Among 10 point defects in crystals that contain sulfur, one with a change in volume per atom of −2.1 %, within 0.2 %, was sought. Candidates were calculated one after another with PBEsol, using GPAW 26.7.0.

Values of distance to the site's neighbours from earlier calculations were available for all candidates and are given below.

```
candidate	crystal structure	defect	mean distance to neighbours (Å)
SnSbPS6	R3	Pb-doped, cell of 36 atoms	2.862
CdSnS3	R32	Bi-doped, cell of 30 atoms	2.736
Rb3InS3	C2/m	Pb-doped, cell of 28 atoms	2.642
ZrSiS	P4/nmm	Sb-doped, cell of 24 atoms	2.746
Te4S5	P1	25% Sb	2.497
Pb2SeS	P4/mmm	25% I	3.182
CdHgSeS	R3m	Te-doped, cell of 28 atoms	2.763
NaLiY2S4	C2/m	25% Hf	2.582
Cu2ZnSnS4	I-42m	Sb-doped, cell of 32 atoms	2.537
BaCu2S2	I4/mmm	Cs-doped, cell of 25 atoms	3.310
```

The choice of candidates followed earlier results for point defects in crystals that contain sulfur, in which a larger distance to the site's neighbours mostly came with a larger change in volume per atom.

The calculation for Pb-doped Rb3InS3, the starting candidate, gave 1.9 %.

Too high. The search moved to a smaller distance to the site's neighbours and chose Te4S5 with 25% Sb, at 2.497 Å, which gave −4.5 %.

Drawing a straight line through the previous two results pointed to a distance to the site's neighbours of about 2.551 Å. Among those left, Sb-doped Cu2ZnSnS4 (2.537 Å) was closest. Its result was 0.7 %.

The search stopped at this point. Its guiding rule, applied to the results obtained so far, pointed to a distance to the site's neighbours between 2.497 Å and 2.537 Å. No untried candidate had a distance to the site's neighbours in that interval. The nearest value found was −4.5 %, for Te4S5 with 25% Sb.